# Picking a crystal from crystals of three elements by its mean nearest-neighbour distance

Target: a mean nearest-neighbour distance of 2.83 Å, with a tolerance of 0.03 Å. Candidates: 12 crystals of three elements. Each is calculated in turn with PET-OMat-S in UPET 0.3.1.

Below, each candidate appears with its mean atomic mass, which is already known.

```
candidate          mean atomic mass (u)
Mo6SnS8 (R-3)                      63.4
GdCr2Ge2 (I4/mmm)                  81.3
Nb6PdPt (P4/mmm)                  107.4
In4AsP3 (Amm2)                     78.4
Ti2NCl (P-6m2)                     36.3
Ta2NbN3 (Pmm2)                     82.8
DyFe2Si2 (I4/mmm)                  66.1
In6Sb5As (P3m1)                   114.4
MgPtO2 (R-3m)                      62.8
CoPtW2 (Pmm2)                     155.4
ZrTaC2 (P-6m2)                     74.0
TiTaRe2 (P4mm)                    150.3
```

We choose candidates with one rule in mind: in earlier results for crystals of three elements, those with a higher mean atomic mass mostly had a larger mean nearest-neighbour distance. Candidate one: Ti2NCl. Result: 2.27 Å. That's too low, so next is a crystal with a higher mean atomic mass: In6Sb5As, at 114.4 u. It gives 2.82 Å. The result is close enough to 2.83 Å, so we have found the crystal we were after.